Finding the share of N replaced by P at which Zr3HfN4 (Cmmm) reaches a given lattice parameter a

For Zr3HfN4 (Cmmm), the share of N replaced by P is sought at which the lattice parameter a comes to 6.799 Å within 0.020 Å. The runs use PET-OMat-S in UPET. Calculations are available only at the following settings: 0, 6.25, 12.5 and 25 %.

A first run is made at 12.5 %. It gives 6.627 Å. The result lies below the target, and one run cannot show which way to move. The run at 6.25 % gives 6.558 Å. By a linear estimate, the target lies at about 28.1 %. The next run uses the nearest available setting, 25 %, and gives 6.802 Å. This is within the tolerance, which ends the search after three runs.

The runs appear in the table below in the order in which they were carried out.

| share replaced (%) | a (Å) |
|---|---|
| 12.5 | 6.627 |
| 6.25 | 6.558 |
| 25 | 6.802 |